Tuning the electron affinity of BaSe (rock salt) by thickness of a film with (110) faces

We look for the thickness of a film with (110) faces that brings the electron affinity of BaSe (rock salt) to 2.227 eV, to within 0.020 eV, calculating with PBE in VASP 6.6.1. The settings available for the runs were 4.7, 9.4, 14.1 and 18.9 Å, and no others.

Starting with 14.1 Å, we get 2.165 eV. This is too low, but a single point does not show the direction, so we make a second run at 4.7 Å. The result is 1.810 eV. That moved away from the target, so the next run is on the other side, at 18.9 Å, with 2.237 eV. The result is within the tolerance, so the search is complete after three runs in total.